Log: screening crystals of space group R3m by volume per atom

Using MS2 in VASP, I compute the volume per atom of one candidate after another among 13 crystals of space group R3m until one is at 22.0 Å³ to within 0.7 Å³. The mean atomic mass is already known for every candidate and is listed below.

| candidate | mean atomic mass (u) |
|---|---|
| SiGe2Sn | 73 |
| Al2AsP | 40 |
| KNbS3 | 46 |
| Sc3AlInN5 | 35 |
| TiMo2Si2C5 | 36 |
| AlBN2 | 16 |
| ZnTe | 96 |
| AlGaAsP | 51 |
| Ge4SnPb4C | 125 |
| SiGe2Pb | 95 |
| GaAlP2 | 40 |
| Y2ScAl2N5 | 35 |
| GaAlN2 | 31 |

From what I have seen before for crystals of space group R3m, the mean atomic mass and the volume per atom tend to rise together. I pick candidates on that basis. I started with Sc3AlInN5 and got 11.0 Å³. Too low. I moved to SiGe2Pb, whose mean atomic mass is higher (95 u), and got 26.0 Å³. A straight line through the last two results puts the target at a mean atomic mass of about 79 u. Among those left, SiGe2Sn comes nearest (73 u), and it gives 24.8 Å³. That is too high, so next is a crystal with a lower mean atomic mass: AlGaAsP, at 51 u. It gives 21.5 Å³. Good enough: this crystal meets the target, and it took four runs.